Which biaxial strain in the (010) plane gives Cs2HgS2 (Pbam) a minimum direct gap of 2.224 eV, within 0.004 eV, is the question here, and calculations with PBEsol in VASP settle it. Only the settings -2.4, -1.2, 0, +1.2 and +2.4 % enter the calculations, so the answer must come from among them.

At 0 %, the first calculation yields 2.276 eV. We need a second point to find the direction, as the result is too high. At -1.2 %, the calculation yields 2.252 eV.

From the last two runs, a linear estimate gives about -2.6 %. The nearest setting we can use is -2.4 %, which yields 2.222 eV. The value now falls within the tolerance, which ends the search after three runs.